# Which of the crystals of four elements has the wanted transverse speed of sound

The task is to find, among 10 crystals of four elements, one with a transverse speed of sound of 1.35 km/s, within 0.08 km/s. Candidates are calculated one by one with PBEsol in the unnamed code.

The volume per atom of every candidate has been calculated before. These values appear in the table.

\begin{tabular}{lr}
\hline
candidate & volume per atom (Å³) \\
\hline
AlNi2AgTe4 (I-42m) & 25.745 \\
ZrHfSiC (P4/mmm) & 15.646 \\
LuScAs2O8 (I-4m2) & 12.039 \\
TiNbCN (Pmm2) & 10.532 \\
ZrGe2SnO8 (P-1) & 10.033 \\
ZrHfNb2N4 (P3m1) & 10.989 \\
ZrHf2CN2 (P3m1) & 11.859 \\
Zn5TeSe2S2 (Imm2) & 22.068 \\
AlGa3In2N6 (P1) & 12.406 \\
Mg2ZnC3N6 (C2/m) & 10.729 \\
\hline
\end{tabular}

For crystals of four elements, volume per atom and transverse speed of sound mostly move in opposite directions in earlier results. A larger volume per atom thus points to a lower transverse speed of sound. This rule is limited to crystals of four elements.

For the first candidate, ZrHfSiC, the transverse speed of sound is 3.39 km/s.

Above target. We move to a larger volume per atom and calculate AlNi2AgTe4, at 25.745 Å³. This gives 1.36 km/s.

The result matches the target within the tolerance. The search ends with this crystal after two runs.